For SnS2 (P6_3mc), we search for the share of Sn replaced by Se that gives a lattice parameter a of 3.6496 Å within 0.0010 Å. The runs use PET-MAD-S 1.6+D3(BJ) in UPET. Calculations are available only at 0, 5.56, 12.5 and 25 %.

The search begins at 0 %, with a result of 3.6612 Å.

The search began at an end of the available settings. That result exceeds the target. The next candidate is 5.56 %, on the only side left. It yields 3.6561 Å.

The last two runs suggest, by a straight line, about 12.6 %. The closest setting we can use is 12.5 %. It yields 3.6496 Å.

The result lies within the tolerance. The search ends after three runs.